Which pressure puts the isotopically pure lattice thermal conductivity at 300 K of CaSe (rock salt) at 20.9 W/(m K), within 0.7 W/(m K)? Calculations with PBEsol in VASP settle it. Runs are only available at 0, 2, 4 and 6 GPa.

I started at 0 GPa and got 16.3 W/(m K). The value from the first run, at the edge of the available settings, is too low. That leaves one direction only, and 4 GPa gives 24.8 W/(m K).

Drawing a straight line through the last two results gives about 2.2 GPa. At 2 GPa, the closest setting, the result is 20.6 W/(m K). This is within the tolerance, and the search is done.